## The maximum gap near the Fermi level across magnesium-doped crystals that contain nitrogen: finding a match

Here the question is which crystal among 11 magnesium-doped crystals that contain nitrogen reaches a maximum gap near the Fermi level of 0.8 eV, within 0.1 eV. We calculate the maximum gap near the Fermi level candidate by candidate with PBEsol in the unnamed plane-wave code.

Before starting, we gather the change in volume per atom of each candidate from earlier calculations in the following table.

```
candidate	crystal structure	defect	change in volume (%)
GaN	zinc blende	Mg-doped, cell of 32 atoms	0.758
Al2GaInN4	Cm	Mg-doped, cell of 32 atoms	1.285
ScInN2	R-3m	Mg-doped, +1.6% biaxial strain in the (0001) plane, cell of 28 atoms	-0.596
YScIn2N4	R-3m	Mg-doped, cell of 32 atoms	-0.099
Sc2InN3	P-3m1	Mg-doped, cell of 48 atoms	-0.708
GaAl3N4	Pm	Mg-doped, cell of 32 atoms	1.381
Sc5GaN6	C2/m	Mg-doped, cell of 24 atoms	-0.483
Y3Sc2InN6	P3m1	Mg-doped, cell of 36 atoms	-1.298
Hf3N4	I-43d	Mg-doped, cell of 56 atoms	0.084
ZnSiN2	I-42d	Mg-doped, cell of 40 atoms	0.382
YSc3AlN5	Cm	Mg-doped, cell of 30 atoms	-0.312
```

Earlier results for magnesium-doped crystals that contain nitrogen show that those with a larger change in volume per atom mostly have a larger maximum gap near the Fermi level, and we use this to guide the choice of candidates.

Our first choice is Mg-doped ZnSiN2. Its maximum gap near the Fermi level is 3.2 eV.

The result lies above the target. Following the rule of thumb, we pick a crystal whose change in volume per atom is smaller, namely Mg-doped Y3Sc2InN6 (−1.298 %), and obtain 0.6 eV.

That falls short of the target, so we move to Mg-doped Sc2InN3, which has a larger change in volume per atom of −0.708 %. The calculation gives 0.8 eV.

This matches the target of 0.8 eV, so the search stops after three runs.